How the share of Ba replaced by Sr sets the lattice parameter c of Ba3Zr2SnO9 (Cmmm)

Suppose we need the lattice parameter c of Ba3Zr2SnO9 (Cmmm) to be 4.1290 Å, to within 0.0030 Å. At which share of Ba replaced by Sr does that happen? Calculations with r2SCAN in the unnamed code can tell us. Keep in mind that runs can only be done at the following settings: 0, 33.3, 66.7 and 100 %.

Our first try is at 33.3 %, and it gives 4.1723 Å. That is too high. With only one run, we do not yet know which way to go, so a second run is made at 0 %. It gives 4.1936 Å. Wrong direction this time, so we go to the other side, to 66.7 %. The result is 4.1508 Å. Right direction, not far enough. So the next setting is 100 %, and the result is 4.1300 Å. We are now within the tolerance, which ends the search after four runs.